# Finding the biaxial strain in the (100) plane at which Na4Au2SbAs (Amm2) reaches a chosen volume per atom

This part asks at which biaxial strain in the (100) plane the volume per atom of Na4Au2SbAs (Amm2) comes to 24.875 Å³, with a tolerance of 0.040 Å³. To answer this, calculations were run with PBE in VASP. Only a fixed set of settings is available for the runs, namely -1.5, -0.75, 0, +0.75 and +1.5 %.

Starting at +0.75 %, the calculated value is 25.127 Å³.

At this stage the value is too high. Since stretching a crystal usually gives it more volume, the search moved to −0.75 %, and the calculation there gave 24.688 Å³.

A linear estimate from the last two runs gives about −0.11 %. The next run is therefore made at 0 %, the nearest available setting, and gives 24.901 Å³.

With this value inside the tolerance, the search is finished.